The task is to determine the biaxial strain in the (100) plane that brings the mean nearest-neighbour distance of BaSrRu2O6 (P4/mmm) to 2.118 Å ± 0.001 Å, by calculations with PBEsol in VASP. No setting other than -1.5, -1, -0.5 and 0 % is available for a run.

A first calculation at 0 % yields 2.130 Å.

The current result is too high, and stretching a crystal usually moves its atoms apart. This points to −0.5 % as the next setting. The run there gives 2.124 Å.

A linear estimate from the last two results puts the target near −1.00 %. The closest setting available, −1 %, gives 2.118 Å.

The target is reached at −1 %, which gives 2.118 Å.